**Screening of crystals that contain cadmium by effective electron mass**

Among 11 crystals that contain cadmium, a crystal with an effective electron mass within 0.01 mₑ of 0.08 mₑ is sought. Each candidate is calculated in turn with r2SCAN, using VASP.

For each candidate, the minimum direct gap from earlier calculations is given in the table.

| candidate | structure | minimum direct gap (eV) |
|---|---|---|
| Zn3CdHgSe5 | Imm2 | 0.925 |
| ZnAl3GaCdO8 | R3m | 3.510 |
| MgZnCdO3 | P2_1/m | 1.738 |
| ZnCd2WN4 | Pc | 1.943 |
| NaCdBO3 | C2/c | 2.703 |
| Zn3Cd3Te5Se | P3m1 | 0.750 |
| ScCdS2Cl | P2/m | 1.647 |
| MgCdHgSe3 | P3m1 | 0.646 |
| Cd2PbS3 | P-3m1 | 1.713 |
| AlCdSbS | R3m | 0.645 |
| MgZn2Cd2Te5 | R3m | 1.289 |

Among crystals that contain cadmium, a larger minimum direct gap has mostly gone with a larger effective electron mass in earlier results, and the search uses this as a guide. The first candidate is NaCdBO3, with an effective electron mass of 0.44 mₑ. The result exceeds the target. The next candidate therefore has a smaller minimum direct gap: MgZn2Cd2Te5 (1.289 eV), which gives 0.12 mₑ. A linear estimate from the last two results places the target near a minimum direct gap of 1.112 eV. The closest remaining candidate is Zn3CdHgSe5, at 0.925 eV, with 0.09 mₑ. This crystal meets the target of 0.08 mₑ within the tolerance, and the search stops.